## Search among crystals of space group R3m that contain sulfur for a target minimum direct gap

The question is which of 10 crystals of space group R3m that contain sulfur has a minimum direct gap equal to 3.309 eV to within 0.060 eV. Candidates are calculated one after another with r2SCAN, using VASP. The geometries are those obtained from an earlier relaxation with PBE.

The following table gives the mean atomic mass of every candidate, which is available in advance.

| candidate | mean atomic mass (u) |
|---|---|
| ZnPbS2 | 84 |
| GeSn4Te4S | 109 |
| Pb4TeSeS2 | 137 |
| Hf4SeS7 | 85 |
| Sn4PbTe4S | 122 |
| Zn4SnS5 | 54 |
| Ge4SeS7 | 49 |
| Mg5SeS4 | 33 |
| CuSbSO | 58 |
| Cd5Te2Se2S | 101 |

Selection rule, valid for crystals of space group R3m that contain sulfur: a higher mean atomic mass mostly indicates a smaller minimum direct gap, according to earlier results.

Candidate 1: Zn4SnS5. Calculated minimum direct gap: 1.918 eV. Below target. Selecting a lower mean atomic mass: Mg5SeS4, mean atomic mass 33 u, result 3.293 eV. The result agrees with the target of 3.309 eV within the tolerance. This crystal is therefore the one sought, found after two runs.